The search concerns AlAgO2 (R-3m) and asks which share of Al replaced by Sc brings its density to 6.501 g/cm³, within 0.030 g/cm³. The answer is obtained from LDA calculations in SIESTA. Calculations are available only at 0, 33.3, 66.7 and 100 %.

The first run, at 33.3 %, gives 6.280 g/cm³. Since the result falls short of the target and the direction of the dependence is not yet known, a further run follows at 66.7 %. The result there is 6.047 g/cm³. On a linear estimate from the last two points, the target would be met at about 2 %. A run at 0 %, the nearest setting available, gives 6.488 g/cm³. This lies within the tolerance, and no further runs are required.

The following table gives all runs in the order in which they were made.

| share replaced (%) | density (g/cm³) |
|---|---|
| 33.3 | 6.280 |
| 66.7 | 6.047 |
| 0 | 6.488 |